Question: which biaxial strain in the (010) plane brings the mean nearest-neighbour distance of AlInO3 (Imma) to 1.9355 Å, within 0.0020 Å? Method: CHGNet 0.3.0+D3(BJ) in the chgnet package. No setting other than -2, -1, 0, +1 and +2 % is open for a run.

Starting at +2 % gives a value of 1.9688 Å. The last result was too high. The choice of the next setting follows from the fact that stretching a crystal usually moves its atoms apart. That setting is +1 %. It yields 1.9592 Å. A linear estimate from the last two runs puts the target near -1.5 %. The run is made at -1 %, the closest available setting. The result is 1.9399 Å. Not far enough yet. The next setting is -2 %, further in the same direction. It gives 1.9305 Å. The search ends without a match. The target of 1.9355 Å falls between the results for the neighbouring settings -2 % and -1 %. Neither result is within the tolerance. The best is -1 %, with 1.9399 Å. A straight line between them would reach the target at about -1.5 %.